### Finding the pressure that gives Zn2GaSi (Heusler) a target lattice parameter a

The aim of this search is to find the pressure at which the lattice parameter a of Zn2GaSi (Heusler) reaches 6.1992 Å, within 0.0200 Å. Each run is a PBE calculation in GPAW 26.7.0. The set of settings for which runs can be carried out is fixed to 0, 4, 8 and 12 GPa.

The search starts at 0 GPa, where the result is 6.4507 Å.

Because pressure usually shortens the lattice parameters, and the value so far is too high, the workflow moves to 8 GPa. This run gives 6.2421 Å.

Since the result moved toward the target but fell short, the next setting is 12 GPa, further in the same direction. It gives 6.1652 Å.

The search ends without a setting inside the tolerance. Between 8 GPa and 12 GPa, two adjacent settings, the result passes through 6.1992 Å, yet neither run is close enough. The nearer one is 12 GPa, giving 6.1652 Å, and a linear estimate puts the target at roughly 10.2 GPa.